Determination of the pressure at which InBAsN (P3m1) attains a target lattice parameter c

It was to be determined at which pressure the lattice parameter c of InBAsN (P3m1) comes to 15.59 Å within 0.02 Å. Calculations were performed with VASP at the rev-vdW-DF2 level. The accessible settings are restricted to 0, 0.5, 1 and 2 GPa, and no runs are possible at any other value.

A first calculation was made at 2 GPa, yielding 15.21 Å. A value that is too low has been obtained up to this point. Since pressure usually shortens the lattice parameters, the setting 0.5 GPa is selected next, and the result is 15.47 Å.

A straight line through the last two runs reaches the target at about -0.19 GPa. The nearest available setting, 0 GPa, was used next and gave 15.58 Å. This lies within the tolerance, and the search is ended.

In the table below, each run described above is given in the order of execution.

| pressure (GPa) | c (Å) |
|---|---|
| 2 | 15.21 |
| 0.5 | 15.47 |
| 0 | 15.58 |